We seek the pressure at which TiC (rock salt) has a lattice parameter a of 4.226 Å (tolerance 0.003 Å). The lattice parameter a is calculated with LDA, using Quantum ESPRESSO 7.5. The runs are restricted to 0, 4, 8 and 12 GPa, and no other settings are available.

Starting at 4 GPa, the calculation gives 4.243 Å.

At present the value is too high. It is known that pressure usually shortens the lattice parameters, so the search moves to 8 GPa. This gives 4.224 Å.

This falls within the tolerance, which ends the search.